For Cd4Hg2Te5S (P3m1), the uniaxial stress should come to −0.9 GPa, within 0.1 GPa. Calculations with PBE in VASP 6.6.1 determine the strain along [0001] under uniaxial stress needed. Calculations are available only at the following settings: -2, -1, +1 and +2 %.

The first run, at +2 %, gives 1.0 GPa. So far the result is too high. It is known that more stretching needs more tensile stress. The search therefore continues with −1 % and obtains −0.5 GPa.

A straight line through the last two runs reaches the target at about −1.8 %. The nearest available setting is −2 %, which gives −0.9 GPa. That falls within the tolerance, which ends the search. It took three runs in total.